The aim is to find the thickness of a film with (111) faces that gives Fe (bcc) a net spin moment per atom of 2.680 μB, to within 0.010 μB. We run calculations with PBEsol in SIESTA 5.4.2 to find it. Before these calculations, the structures had been relaxed with a different method, PBE. The runs are limited to 4.1, 5.7, 7.4 and 9 Å.

The first run is at 4.1 Å. It gives 2.728 μB. The search started at one end of the range, and the result was too high. That leaves only the settings on one side. I chose 7.4 Å for the next run. The result was 2.579 μB. The target falls between the runs at 4.1 Å and 7.4 Å. The next run is at 5.7 Å, in between. It gives 2.677 μB. This is within the tolerance, and the search is finished.